For Y2Sc3Al3N8 (Cm), the question was at which biaxial strain in the (010) plane its effective hole mass would equal 1.07 mₑ, to within 0.10 mₑ. Runs with PBE in VASP were made to answer it. Runs could be performed only at -2.4, -1.6, -0.8 and 0 %.

A first run was made at 0 % and gave 2.49 mₑ. At the outermost setting the value was too high. This left the settings on one side only, and of these -1.6 % was taken next. It gave 1.05 mₑ. This met the target within the tolerance, which concluded the search.